Searching among crystals that contain lithium for a prescribed effective electron mass

This search targets an effective electron mass of 0.444 mₑ, within 0.020 mₑ, among 10 crystals that contain lithium. Each candidate is calculated separately with revPBE in GPAW 26.7.0. The structures used here were obtained from an earlier relaxation with PBEsol. Previous calculations provide the following values of minimum direct gap for the candidates:

| candidate | minimum direct gap (eV) |
|---|---|
| LiTl2BiCl6 (P4/mmm) | 1.60 |
| Li3AgH8N4 (I-4) | 2.31 |
| Li2SO4 (Cmcm) | 6.83 |
| LiHgPO4 (Pnma) | 1.86 |
| Na6LiCuS4 (C2/m) | 2.58 |
| K2LiBiCl6 (P4/mmm) | 1.58 |
| Rb2LiBiCl6 (P4/mmm) | 1.58 |
| LiAsP3HO10 (C2) | 4.43 |
| Li2TeO4 (Cmcm) | 2.21 |
| Na6LiAuS4 (C2/m) | 3.00 |

Guided by earlier results for crystals that contain lithium, in which the effective electron mass is mostly larger where the minimum direct gap is larger, the search proceeds accordingly.

Starting with LiTl2BiCl6, we obtain an effective electron mass of 0.202 mₑ. This is too low, so a crystal with a larger minimum direct gap follows: LiAsP3HO10, with 4.43 eV. It gives 0.795 mₑ. A linear estimate from the last two results places the target near a minimum direct gap of 2.75 eV. The closest remaining candidate, Na6LiCuS4 at 2.58 eV, yields 0.369 mₑ. A straight line through the last two results puts the target at a minimum direct gap of about 2.91 eV. Of the remaining candidates, Na6LiAuS4 comes nearest (3.00 eV) and gives 0.447 mₑ. With the target of 0.444 mₑ met, this crystal is the one sought, found after four runs.